## Comparing crystals of space group P3_121 that contain oxygen against a target lattice parameter a

Calculations with PBEsol, run in VASP, are made one candidate at a time to find which of 10 crystals of space group P3_121 that contain oxygen reaches a lattice parameter a of 4.980 Å, within 0.010 Å. Each candidate is listed here with its mean atomic mass, which needs no new calculation.

| candidate | mean atomic mass (u) |
|---|---|
| AlBiO4 | 50.0 |
| InSbO4 | 50.1 |
| AlPO4 | 20.3 |
| InPO4 | 35.0 |
| SnO2 | 50.2 |
| InNO4 | 32.1 |
| In2O3 | 55.5 |
| AlSbO4 | 35.5 |
| FePO4 | 25.1 |
| InAsO4 | 42.3 |

Earlier results indicate that, for crystals of space group P3_121 that contain oxygen, the lattice parameter a is mostly larger where the mean atomic mass is higher. The choice of candidates follows this pattern.

Calculating FePO4 first gives a lattice parameter a of 5.107 Å.

Too high. A lower mean atomic mass should help, so AlPO4 (20.3 u) comes next and yields 4.987 Å.

After two runs, the answer is AlPO4, whose value of 4.987 Å agrees with the target of 4.980 Å.